# Strain along [001] under uniaxial stress as a handle on the uniaxial stress of KZnF3 (cubic perovskite)

At which strain along [001] under uniaxial stress does the uniaxial stress of KZnF3 (cubic perovskite) reach 1.67 GPa, to within 0.20 GPa? We answer this with PET-OMat-S calculations in UPET. Keep in mind that runs can be done only at -2, -1, +1 and +2 %.

Starting at −1 %, we get −0.99 GPa.

Because more stretching needs more tensile stress, a value that is too low calls for +1 % next. This run gives 0.84 GPa.

A linear estimate from the last two runs puts the target near +1.9 %. We run at +2 %, the closest setting available, and get 1.62 GPa.

This meets the target of 1.67 GPa within the tolerance, so no further runs are needed. In total the search took three runs.